# Finding the biaxial strain in the (0001) plane that gives Hf3Al3C5 (P6_3/mmc) a chosen mean nearest-neighbour distance

Using r2SCAN in VASP, I searched for the biaxial strain in the (0001) plane at which Hf3Al3C5 (P6_3/mmc) has a mean nearest-neighbour distance of 2.099 Å, with a tolerance of 0.002 Å. For this part of the report, the only settings that could be modelled were -2, -1, 0, +1 and +2 %.

The first run, at +1 %, gives 2.133 Å. It is known that stretching a crystal usually moves its atoms apart. As the result up to this point was too high, this pointed towards 0 %, which gave 2.123 Å.

A linear estimate based on the last two runs gives about -2.4 %. The nearest available setting is -2 %, and there the result is 2.100 Å. Since this is within the tolerance, the search stopped at this point, having taken three runs.